Among 13 crystals of space group P4/mmm that contain oxygen, one with a minimum direct gap of 2.8 eV, within 0.1 eV, is sought. The minimum direct gap is obtained with TASK in VASP, one candidate per run. Before the present calculations, each structure was relaxed with r2SCAN.

The mean atomic mass is already known for every candidate and is listed below.

| candidate | mean atomic mass (u) |
|---|---|
| HfSnPb2O6 | 81 |
| Ca2ZrTiO6 | 32 |
| BaZrAl2O6 | 38 |
| ZrSnPb2O6 | 72 |
| Mg2ZrTiO6 | 28 |
| MgScNO | 25 |
| Ba2HfTiO6 | 60 |
| Sr2ZrTiO6 | 41 |
| ZrTiPb2O6 | 65 |
| BaHfAl2O6 | 47 |
| BaTiAl2O6 | 34 |
| BaAl2SnO6 | 41 |
| Ba2ZrHfO6 | 64 |

Earlier results for crystals of space group P4/mmm that contain oxygen show that those with a higher mean atomic mass mostly have a larger minimum direct gap. This guides the choice of the next candidate.

The first calculation, for BaTiAl2O6, yields a minimum direct gap of 1.1 eV. The value falls short of the target, so the search moves to a higher mean atomic mass. Ba2HfTiO6, at 60 u, gives 2.8 eV. With this result the target of 2.8 eV is met, and the search stops after two runs.